Finding the biaxial strain in the (0001) plane that gives MoTeSe (P3m1) a chosen density

We want the density of MoTeSe (P3m1) to come to 7.568 g/cm³, within 0.020 g/cm³, and ask which biaxial strain in the (0001) plane achieves this. The answer comes from PBE+D3(BJ) calculations in VASP 6.6.1. We can carry out runs at -1.5, -0.75, 0, +0.75 and +1.5 % and at no other settings.

The search opens with a run at 0 %, which gives 7.662 g/cm³.

So far the value is too high. Physics gives a clear hint here: stretching a crystal usually lowers its density. Following that hint, we move to +1.5 % and obtain 7.485 g/cm³.

The last two points, joined by a straight line, reach the target at about +0.80 %. At +0.75 %, the nearest setting, the result is 7.573 g/cm³.

This is within the tolerance, and the search ends here after three runs.